Task: among 11 films that contain antimony, locate one whose ionisation energy lies within 0.02 eV of 4.69 eV. Each candidate gets its own PBEsol calculation in VASP 6.6.1.

Below, the table gives each candidate with its band gap from earlier calculations.

| candidate | crystal structure | film | band gap (eV) |
|---|---|---|---|
| AlGa4Sb5(100) | Imm2 | 4.3 Å | 1.00 |
| GaIn4Sb3As2(11-20) | R3m | 8.9 Å | 0.78 |
| Ga5Sb4As(100) | I-4 | 9.5 Å | 0.82 |
| NaSnSb(10-10) | P6_3mc | 3.7 Å | 0.52 |
| In3SbAs2(100) | I-4m2 | 4.4 Å | 1.05 |
| KCdSb(100) | P4/nmm | 4.8 Å | 0.56 |
| In5Sb2P3(100) | I-4m2 | 8.7 Å | 0.62 |
| In5Sb3As2(11-20) | R3m | 6.7 Å | 0.23 |
| AlBSb2(11-20) | R3m | 4.0 Å | 1.05 |
| In2SbAs(010) | Cm | 20.1 Å | 0.30 |
| Ga3Sb2P(11-20) | P3m1 | 4.2 Å | 1.22 |

Earlier results for films that contain antimony show that those with a larger band gap mostly have a higher ionisation energy. This guides the choice of candidates.

We start with KCdSb(100) and get 2.94 eV. Since the value is too low, we try Ga3Sb2P(11-20), which has a larger band gap (1.22 eV). Result: 5.07 eV. That is too high, so we move to a crystal with a smaller band gap: AlGa4Sb5(100), at 1.00 eV. It gives 4.89 eV. Linear estimate: a band gap of about 0.76 eV. Nearest remaining candidate: GaIn4Sb3As2(11-20) (0.78 eV). Result: 4.70 eV. That settles it. This crystal is the one sought, found after four runs.